## Which strain along [111] under uniaxial stress gives YSn3 (Cu3Au type) the mean nearest-neighbour distance we want

The question here is at which strain along [111] under uniaxial stress the mean nearest-neighbour distance of YSn3 (Cu3Au type) reaches 3.26 Å, within 0.01 Å. We answer it with r2SCAN calculations in the unnamed plane-wave code. Only a fixed set of settings is available for runs, namely -3.6, -2.4, -1.2 and 0 %.

The first run, at 0 %, gives 3.32 Å.

We know that stretching a crystal usually moves its atoms apart. With the current value too high, that points toward -2.4 %, which comes out at 3.28 Å.

A linear estimate from the last two runs gives about -3.6 %. The nearest setting we can use is -3.6 %, and it gives 3.26 Å.

The target of 3.26 Å is met within the tolerance, and the search ends here.